### Lattice parameter c of Ga2AsP (P-4m2) as a function of share of Ga replaced by Hg, and where it meets the target

We want to know at which share of Ga replaced by Hg the lattice parameter c of Ga2AsP (P-4m2) comes to 5.5993 Å, give or take 0.0080 Å. The calculations were done with r2SCAN in the unnamed code. Keep in mind that we can run it at 0, 5, 12.5 and 25 %, and at no other setting.

Starting at 12.5 %, the result was 5.6169 Å.

That is too high, and from one run alone it isn't clear which way to go, so the second run was at 5 %. It gave 5.5770 Å.

The closest result comes from 12.5 %, at 5.6169 Å, and it still lies outside the tolerance. The target of 5.5993 Å sits between the results for 5 % and 12.5 %, two neighbouring settings, and a straight line between those results would reach it at about 9.2 %.